Here we search among 12 crystals that contain tungsten for an elastic constant C33 of 268 GPa. A result within 20 GPa counts as a match. We calculate the candidates one after another with PET-OMAD-S in UPET 0.3.1. Here are the candidates together with their volumes per atom, taken from earlier calculations.

| candidate | volume per atom (Å³) |
|---|---|
| TiW2 (I4/mmm) | 15.67 |
| VWCO (P3m1) | 11.42 |
| CrWO6 (P4/mbm) | 12.19 |
| TiAl7Rh3W (P312) | 14.63 |
| RuWN2 (R-3m) | 9.70 |
| TaWCN (P31m) | 10.52 |
| Na2TiWO6 (R3) | 11.26 |
| WAsSe4 (I4_1/a) | 21.32 |
| ZrW2MoN4 (P3m1) | 10.38 |
| TaWMoN3 (P-6m2) | 10.22 |
| CaWO4 (I4_1/amd) | 14.93 |
| WSO6 (P4/mmm) | 11.92 |

Among crystals that contain tungsten, a larger volume per atom mostly goes together with a lower elastic constant C33, as earlier results show. This gives us a useful hint for choosing the next candidate.

1. The first candidate is CaWO4. Its elastic constant C33 comes out as 144 GPa.
2. Since the value is too low, a crystal with a smaller volume per atom is chosen next. This is CrWO6, with 12.19 Å³, and it gives 575 GPa.
3. A linear estimate from the last two results suggests a volume per atom of about 14.14 Å³. Among the crystals still left, TiAl7Rh3W is nearest, at 14.63 Å³. Its result is 268 GPa.

This time the result is 268 GPa for TiAl7Rh3W, and that meets the target. In total we needed three runs.